Search among crystals of space group Pbca for a target mean nearest-neighbour distance

The question addressed was which of 13 crystals of space group Pbca would have a mean nearest-neighbour distance of 1.897 Å with a tolerance of 0.030 Å. Calculations with MACE-MPA-0 in MACE were performed on one candidate at a time.

For all candidates, the mean atomic mass was available beforehand. The values are listed below.

```
candidate  mean atomic mass (u)
GeO2                       34.9
ZnAs                       70.2
TiO2                       26.6
ZrO2                       41.1
In2O3                      55.5
NiP                        44.8
ZnSb                       93.6
ZnBi                      137.2
NbO2                       41.6
TaO2                       71.0
CdAs                       93.7
SnO2                       50.2
CdSb                      117.1
```

Earlier results for crystals of space group Pbca showed that those with a higher mean atomic mass mostly had a larger mean nearest-neighbour distance, and this guided the choice of candidates.

The search began with CdAs, which gave a mean nearest-neighbour distance of 2.579 Å. The value lay above the target, so the search moved to a lower mean atomic mass. For TiO2, with 26.6 u, the calculation gave 1.884 Å. With this result the search was complete, as the crystal met the target.